Among 10 crystals that contain nitrogen, you look for a band gap of 3.4 eV, with a tolerance of 0.1 eV. The calculations run one by one in GPAW 26.7.0 with PW91. Before these calculations, another method, PBEsol, relaxed the structures. The table below lists the mean atomic mass of every candidate, which is already known.

```
candidate	mean atomic mass (u)
Cr2RuMoN4 (Pmm2)	44.6
AlGa2As2N (Pm)	55.0
HfTiN2 (P-6m2)	63.6
Si2GeN4 (P2_1/m)	26.4
Al2AsN (Pm)	35.7
Ga2InN3 (Cmc2_1)	49.4
Si3N4 (I-43d)	20.0
ZrSi4GeN8 (Pm)	27.7
AlGa7N8 (P3m1)	39.2
HfMo3N4 (P-3m1)	65.3
```

For crystals that contain nitrogen, previous calculations show that mean atomic mass and band gap mostly move in opposite directions. A higher mean atomic mass thus points to a smaller band gap, and we choose accordingly.

The search begins with ZrSi4GeN8. The calculation yields a band gap of 2.6 eV.

To raise the value, you take Si3N4 (I-43d), with a lower mean atomic mass (20.0 u), and obtain 4.1 eV.

Joining the last two results by a straight line, you expect the target at a mean atomic mass of about 23.6 u. You pick Si2GeN4, at 26.4 u, and get 3.7 eV.

The search ends here without a match. The results so far and the rule that guides the search place the mean atomic mass of the wanted crystal between 26.4 u and 27.7 u, but none of the untried candidates lies in that range. The closest result is that of Si2GeN4, at 3.7 eV.